The task is to find the pressure that brings the lattice parameter b of Co2PdRuSi8 (Pmmm) to 5.908 Å, within 0.005 Å. Each run is a calculation with PET-OMat-S in UPET 0.3.1. Only the settings 0, 4, 8, 12 and 16 GPa can be computed. Values between them are not available.

The search starts at 8 GPa, which gives 5.886 Å. So far the result is too low. It is known that pressure usually shortens the lattice parameters. The search therefore moves to 4 GPa. The value there is 5.906 Å. That value falls within the tolerance, and the search stops here.